# Finding a given surface energy among films that contain gallium

The target is a surface energy of 1.644 J/m², within 0.040 J/m². The candidates are 11 films that contain gallium. They are calculated one after the other with r2SCAN in the unnamed code.

Earlier calculations give the mean nearest-neighbour distance for each candidate. The values are listed below.

<table>
<tr><th>candidate</th><th>crystal structure</th><th>film</th><th>mean nearest-neighbour distance (Å)</th></tr>
<tr><td>GaInP2(11-20)</td><td>R-3m</td><td>7.5 Å</td><td>2.42</td></tr>
<tr><td>TaGaO4(001)</td><td>P2/c</td><td>7.4 Å</td><td>1.89</td></tr>
<tr><td>AlGaInP3(010)</td><td>Imm2</td><td>4.0 Å</td><td>2.32</td></tr>
<tr><td>AlGaInAs3(10-10)</td><td>P6_3mc</td><td>10.6 Å</td><td>2.47</td></tr>
<tr><td>Sc2GaN3(100)</td><td>Cmc2_1</td><td>16.1 Å</td><td>2.00</td></tr>
<tr><td>Sc4GaPt3(11-20)</td><td>R-3m</td><td>6.9 Å</td><td>2.74</td></tr>
<tr><td>GaAg2BS4(100)</td><td>I-4</td><td>5.5 Å</td><td>2.09</td></tr>
<tr><td>Ga2InAs3(100)</td><td>I-4m2</td><td>4.2 Å</td><td>2.43</td></tr>
<tr><td>GaAlAs2(100)</td><td>Pmn2_1</td><td>8.1 Å</td><td>2.43</td></tr>
<tr><td>YGaIn2N4(010)</td><td>Cm</td><td>5.4 Å</td><td>2.01</td></tr>
<tr><td>GaNiPdAs(100)</td><td>Pmn2_1</td><td>5.2 Å</td><td>2.36</td></tr>
</table>

Among films that contain gallium, those with a larger mean nearest-neighbour distance mostly have a lower surface energy. We use this trend to choose the next candidate.

For the first candidate, AlGaInP3(010), the surface energy is 0.694 J/m². Below target. We move to a smaller mean nearest-neighbour distance and calculate TaGaO4(001), at 1.89 Å. This gives 1.646 J/m². Its result meets the target of 1.644 J/m². This crystal is the answer.